The task: find the strain along [100] under uniaxial stress at which Ba2RuSnO6 (P4/mmm) has a volume per atom of 14.298 Å³, to within 0.020 Å³. We compute with PBE in CP2K 2026.2. Runs are possible at -2, -1, 0, +1 and +2 %, and at no other setting.

We start at +1 % and obtain 14.451 Å³. The current result is too high. We use the fact that stretching a crystal usually gives it more volume and choose -1 % as the next setting. This run gives 14.296 Å³. With this run the target 14.298 Å³ is met within the tolerance. The search is complete after two runs. An interpolation between the runs gives about -0.97 % for exactly 14.298 Å³.